Search among crystals that contain selenium for a given band gap

Target: a band gap of 1.182 eV, within 0.060 eV. Candidates: 11 crystals that contain selenium. Method: G0W0@PBE in VASP, one candidate at a time. Structure relaxation was done with PBE+D3(BJ) prior to the calculations listed here. The mean atomic mass is already known for each candidate:

| candidate | structure | mean atomic mass (u) |
|---|---|---|
| Al2Se3 | P-3m1 | 58.18 |
| WSeS | Pm | 98.29 |
| Ga4Se3S | R3m | 68.48 |
| Ga2SeS | P-3m1 | 62.62 |
| WMoSe4 | P-6m2 | 99.28 |
| Ga2TeSe | P-3m1 | 86.50 |
| RuSe2 | Pnnm | 86.34 |
| TaVSe5 | Pm | 89.54 |
| SnSeS | P1 | 76.58 |
| ZnSe | zinc blende | 72.18 |
| HfPtSe2S2 | P-3m1 | 99.27 |

Earlier results for crystals that contain selenium show that those with a higher mean atomic mass mostly have a smaller band gap. This guides the choice. First we calculate ZnSe. The band gap is 2.350 eV. Above the target, so we move to a higher mean atomic mass. WMoSe4 has 99.28 u and gives 1.173 eV. The search is complete. This is the crystal it was looking for.